The task was to identify, among 12 crystals of space group P-6m2, a crystal with a degree of spin polarisation near the Fermi level of 76.6 % ± 3.0 %. I calculated candidates one by one using LDA in SIESTA 5.4.2. I took the structures from an earlier relaxation at the PBE level.

Below, each candidate is shown with its mean atomic mass, known in advance.

```
candidate    mean atomic mass (u)
MgCo4Ge                      55.4
Co2PdRuGe2                   78.4
Al5Co3Rh2                    51.8
Co5Pd                        66.8
Mn2In2N3Cl3                  48.8
BaSrV2O6                     42.3
Y2MnCrO6                     38.1
AlCo4Si                      48.5
Al5Co3Ir2                    69.6
Sc2Mn2N3Cl3                  34.8
Co4WMo3                      88.4
Co2PdIrGe2                   93.6
```

Among crystals of space group P-6m2, earlier results indicate that a higher mean atomic mass usually comes with a lower degree of spin polarisation near the Fermi level. This tells me which candidate to try. Starting candidate: Al5Co3Rh2, result 12.6 %. The result is below the target. Next came Y2MnCrO6, with a lower mean atomic mass of 38.1 u, which gave 95.9 %. From a straight line through the last two results, the target lies at a mean atomic mass of about 41.3 u. The run for BaSrV2O6, the nearest remaining candidate at 42.3 u, gave 77.1 %. That matches the target of 76.6 % within the tolerance, so this is the crystal I was after.